## Locating the biaxial strain in the (010) plane that gives In4AsP3 (Cm) a chosen strain normal to the plane

Target: a strain normal to the plane of 0.76 % for In4AsP3 (Cm), within 0.07 %. The setting varied is biaxial strain in the (010) plane, and each run uses PBEsol in VASP 6.6.1. The choice of setting is confined to -1, -0.5, +0.5 and +1 %.

First run: −0.68 % at +1 %. So far the value is too low. It is known that a crystal that is stretched in a plane usually gets thinner across it. Accordingly, +0.5 % is tried next and gives −0.35 %. A linear estimate from the last two runs puts the target near −1.18 %. The closest setting available, −1 %, gives 0.74 %. This is within the tolerance, so the search ends.